Dependence of the volume per atom of BN (wurtzite) on biaxial strain in the (10-10) plane

We sought the biaxial strain in the (10-10) plane at which the volume per atom of BN (wurtzite) reaches 5.73 Å³ within 0.02 Å³, using PET-OMAD-S calculations in UPET 0.3.1. Calculations are available only at the following settings: -3, -2, -1 and 0 %.

The first setting, 0 %, gives a value of 5.87 Å³. Because stretching a crystal usually gives it more volume, a value that is too high indicates on which side the target lies. The next run was therefore made at −2 % and yielded 5.67 Å³. A linear estimate from the last two results places the target near −1.4 %. At the closest available setting, −1 %, we obtain 5.77 Å³. Neither −2 % nor −1 %, although adjacent and bracketing the target of 5.73 Å³, yields a result within the tolerance. The closest is obtained with −1 %, at 5.77 Å³. A linear estimate between the two results gives about −1.4 % for the point at which the target would be met.